## The ionisation energy of sheets that contain iodine and the selection of a candidate

We looked for a crystal with an ionisation energy of 6.80 eV, within 0.03 eV, among 11 sheets that contain iodine. Each candidate was calculated in turn with HSE06@PBE in GPAW 26.7.0. All structures used here had first been relaxed with PBE+D3(BJ). Values of the band gap, known for each candidate from earlier work, are given in the table below.

```
candidate          form  band gap (eV)
PbI2       single layer            3.3
NbIBrO         2 layers            1.6
BiSbS2I2   single layer            2.4
LiIO4      single layer            4.7
LaYI2O2    single layer            4.8
CaPb3I8        2 layers            3.4
Li4I2O     single layer            5.4
InAgI4     single layer            1.6
MgPb3I8    single layer            3.3
SnPbI4         2 layers            2.8
LiAuI4     single layer            1.5
```

For sheets that contain iodine, earlier work had found that the ionisation energy tended to be higher when the band gap was larger. This served as a guide in choosing candidates.

Starting with InAgI4, the calculation gave 6.29 eV.

The result fell short of the target, and a candidate with a larger band gap was chosen, SnPbI4 at 2.8 eV. This gave 6.31 eV.

The value lay below the target. The next candidate therefore had a larger band gap: CaPb3I8, with 3.4 eV, which gave 6.78 eV.

This result met the target of 6.80 eV within the tolerance, so the crystal sought had been identified after three runs.